### How to pick, from crystals of three elements, a crystal with a chosen effective hole mass

The task is to pick, from 8 crystals of three elements, the one whose effective hole mass is 1.142 mₑ within 0.030 mₑ. We work through the candidates one by one, using AM05+U in VASP 6.6.1. The following table collects the band gap of each candidate from earlier calculations.

```
candidate	structure	band gap (eV)
BaSr3O4	Pm-3m	2.4
Mg2ZnO3	P-3m1	3.6
Cd5Te3Se2	I-4m2	0.5
NbAg3S4	P-43m	1.7
Sr3NiO4	Pm-3m	0.8
Sr3PbO4	Pm-3m	1.6
Sr3CaO4	Pm-3m	3.2
MgZnO2	P4/mmm	2.4
```

Among crystals of three elements, earlier results show that the effective hole mass is mostly larger when the band gap is larger. This guides our choice of candidate.

Starting with Sr3CaO4, we get an effective hole mass of 0.844 mₑ. Too low. The next candidate should have a larger band gap, so we take Mg2ZnO3, at 3.6 eV, and get 1.139 mₑ. This crystal matches the target closely enough, and the search is complete.